The question is which share of S replaced by Se gives FeCo8S8 (Fm-3m) a density of 5.9 g/cm³, with a tolerance of 0.1 g/cm³. Runs with PBEsol in GPAW settle it. Our calculations admit no settings other than 0, 37.5, 50, 75 and 100 %.

The first run, at 50 %, gives 6.6 g/cm³. Too high a value and only one run leave the direction open. A second calculation at 0 % returns 5.8 g/cm³. This meets the target 5.9 g/cm³ within the tolerance and ends the search after two runs.